# Selection of a crystal from crystals that contain oxygen for a set maximum zone-centre phonon frequency without LO shift

Among 8 crystals that contain oxygen, a crystal with a maximum zone-centre phonon frequency without LO shift of 825.8 cm⁻¹, to within 10.0 cm⁻¹, was sought. Candidates were calculated one after another with SevenNet-0, using SevenNet.

Values of the mean nearest-neighbour distance for each candidate were available from earlier calculations and are listed in the following table.

```
candidate    structure  mean nearest-neighbour distance (Å)
Hf2GeSnO8         P2/m                                2.011
SrRu2PbO6       P4/mmm                                2.157
NaH6SeO6F           R3                                1.190
Zr2HfSiO8           Cm                                1.936
Ce2SiSnO8        I-4m2                                1.892
PtIrO4            Cmmm                                1.989
MgCuO2           P-6m2                                2.052
La2Ti3PdO10      I-4m2                                2.006
```

The choice of candidates was guided by earlier results for crystals that contain oxygen, in which the maximum zone-centre phonon frequency without LO shift was mostly lower where the mean nearest-neighbour distance was larger. The first candidate was SrRu2PbO6, whose maximum zone-centre phonon frequency without LO shift came out as 485.6 cm⁻¹. As the value fell short of the target, the next candidate was MgCuO2, whose mean nearest-neighbour distance was smaller at 2.052 Å. The result was 507.1 cm⁻¹. The value lay below the target, so the search moved to a smaller mean nearest-neighbour distance. For Zr2HfSiO8, with 1.936 Å, the calculation gave 816.8 cm⁻¹. This crystal matched the target of 825.8 cm⁻¹, and the search ended after three runs.